Ga2InSbAs2 (Imm2): locating a target density as a function of biaxial strain in the (001) plane

A target density of 5.78 g/cm³ for Ga2InSbAs2 (Imm2), within 0.01 g/cm³, is approached by varying the biaxial strain in the (001) plane, with each run computed using LDA in CP2K 2026.2. Only the settings -2, -1, 0, +1 and +2 % were accessible to the calculations.

The search is started at 0 %, where 5.66 g/cm³ is obtained. The value obtained so far was too low. Since stretching a crystal usually lowers its density, the search was moved to -2 %, where 5.78 g/cm³ was obtained. The target of 5.78 g/cm³ is thus met within the tolerance, and no further runs were required.